Question: at which pressure does the lattice parameter a of Bi2Se3 (R-3m) reach 4.08 Å, within 0.01 Å? Calculations with PBE+D3(BJ) in VASP answer it. Only the settings 0, 1.5, 3 and 6 GPa are available for runs.

The search starts at 0 GPa, which gives 4.15 Å. 1.5 GPa is chosen next, because the value is too high and pressure usually shortens the lattice parameters. It gives 4.11 Å. By a straight line through the last two points, the target lies at about 2.6 GPa. 3 GPa is nearest and gives 4.08 Å. This matches the target of 4.08 Å within the tolerance, so the search ends after three runs.